This memo tracks a search: for HfSn2SeS5 (single layer), what share of S replaced by Te brings the lattice parameter a to 3.85 Å within 0.01 Å? Each run uses PBEsol in VASP. We can run the calculations at 0, 20, 60, 80 and 100 % and at no other settings.

Starting point: 0 %, which gives 3.65 Å. The starting run used an end-of-range setting, and the result undershot. Only one side is left to try, so 20 % comes next, with a result of 3.66 Å. That moved toward the target but fell short, so we push on to 60 % and get 3.72 Å.

Still short of the target after a step in the right direction, we continue to 80 %, which gives 3.76 Å. Right direction, not enough distance. The next run is further on, at 100 %, and gives 3.85 Å. That is inside the tolerance, so the search stops here after five runs.